The volume per atom of Co3SiGe (Cmcm) as a function of biaxial strain in the (001) plane

At which biaxial strain in the (001) plane the volume per atom of Co3SiGe (Cmcm) reaches 11.403 Å³, within 0.020 Å³, is determined below by a series of PBEsol calculations in GPAW. The available runs are restricted to the settings -2.4, -1.6, -0.8 and 0 %.

The search starts at 0 %, where the result is 11.719 Å³. It is known that stretching a crystal usually gives it more volume. With the present value too high, the appropriate next setting is -0.8 %, and it gives 11.610 Å³. Drawing a straight line through the two most recent results gives about -2.32 % for the target. The run at -2.4 %, the nearest available setting, gives 11.398 Å³. This meets the target within the tolerance, and the search is concluded.